Calculations with vdW-DF-cx in SIESTA were used to find the pressure at which the mean nearest-neighbour distance of TiWO5 (I4mm) came to 1.817 Å, to within 0.002 Å. Runs were available for 0, 4, 8, 12 and 16 GPa, and only for these.

The run at 0 GPa came first and yielded 1.854 Å. 4 GPa was run next and gave 1.840 Å. It lay on the side indicated by physics, since pressure usually brings the atoms closer together and the value so far had been too high. A linear estimate from the last two runs put the target at about 10.6 GPa. The run was made at 12 GPa, the closest setting available, and gave 1.816 Å. This was within the tolerance, and the search ended after three runs.